The question is at which biaxial strain in the (001) plane the strain normal to the plane of LiHf2BiO6 (C2/m) reaches −1.2 %, within 0.4 %. Calculations with MACE-MPA-0+D3(BJ) in MACE are used to answer it. The accessible settings are limited to -1.6, -0.8, +0.8 and +1.6 %.

A first run at +1.6 % gives −4.8 %. The value so far is too low. It is known that a crystal that is stretched in a plane usually gets thinner across it. The next run therefore uses −0.8 %, which gives 1.2 %.

Drawing a straight line through the two latest points places the target near +0.16 %. The run is made at +0.8 %, the nearest available setting, and gives −1.5 %. The target of −1.2 % is thus met within the tolerance. The search ends after three runs.